Among 12 crystals that contain calcium, which one reaches a maximum zone-centre phonon frequency without LO shift of 190 cm⁻¹, within 30 cm⁻¹? Calculations with PET-OMAD-S in UPET go through them one at a time.

Each candidate's bulk modulus is available from earlier work, summarised here:

| candidate | structure | bulk modulus (GPa) |
|---|---|---|
| Ca2LaPC | P4mm | 46.8 |
| CaCu5 | P6/mmm | 98.3 |
| CaCd | CsCl type | 36.2 |
| Ca2AsH | P4/mmm | 47.5 |
| Ca2YInTe5 | P2_1 | 35.1 |
| CaGaSiH | P3m1 | 55.9 |
| Ca2As | I4/mmm | 41.2 |
| Ca6Sb3Br2Cl | P31m | 30.0 |
| CaAl2Ga2 | P-3m1 | 47.4 |
| CaS | rock salt | 61.6 |
| CaPd2 | cubic Laves | 104.4 |
| Ca6GaAu | C2/m | 23.9 |

Earlier results for crystals that contain calcium show that those with a higher bulk modulus mostly have a higher maximum zone-centre phonon frequency without LO shift, which helps guide the choice.

We start with CaGaSiH. Its maximum zone-centre phonon frequency without LO shift comes out at 1137 cm⁻¹. That is too high, so a crystal with a lower bulk modulus is next: Ca6GaAu, whose bulk modulus is 23.9 GPa. It gives 191 cm⁻¹. With 191 cm⁻¹, the crystal Ca6GaAu meets the target. That took two runs in total.